Finding the pressure that gives PbTe (CsCl type) the wanted lattice parameter a

In this exercise, the pressure is varied until the lattice parameter a of PbTe (CsCl type) lies within 0.0080 Å of 3.9143 Å. The lattice parameter a is calculated with r2SCAN+SOC in VASP. The settings that can be run are 0, 1.5, 3 and 4.5 GPa, and nothing in between.

We start at 0 GPa and obtain 3.9804 Å. So far the result is too high, and it is known that pressure usually shortens the lattice parameters. The search therefore continues with 3 GPa and obtains 3.8973 Å. The target lies between the results at 0 GPa and 3 GPa, so the next run is at 1.5 GPa, between the two. It gives 3.9355 Å. Since 3.9143 Å lies between the results for the adjacent settings 1.5 GPa and 3 GPa, and neither is within the tolerance, no available setting fits. The best we can report is 3 GPa, giving 3.8973 Å. Linear interpolation between the two suggests about 2.3 GPa.